Looking among 10 crystals of two elements for a density of 9.50 g/cm³ within 0.30 g/cm³. Density is calculated for one candidate at a time, with WC in SIESTA.

Each candidate with its known mean atomic mass:

```
candidate,structure,mean atomic mass (u)
PdPt,P4/mmm,151
NbN,WC type,53
Cd2Pd,I4/mcm,110
CoCu,C2,61
HfSn,CsCl type,149
Na3P,P6_3/mmc,25
InP3,R-3m,52
ZrCu,CsCl type,77
ZrC,rock salt,52
GaFe3,Cu3Au type,59
```

Among crystals of two elements, a higher mean atomic mass has mostly gone with a higher density in earlier results. The choice follows this. Run 1 is GaFe3, with density at 8.32 g/cm³. That is too low, so the next candidate has a higher mean atomic mass: ZrCu, with 77 u. It gives 7.66 g/cm³. Contrary to the guide, ZrCu is further off. Mean atomic mass alone does not set the result. Continuing. To bring the result up, a candidate with a higher mean atomic mass is needed. The next calculation is for Cd2Pd, with a mean atomic mass of 110 u, and gives 9.67 g/cm³. That meets the target. The search ends with this crystal after three runs.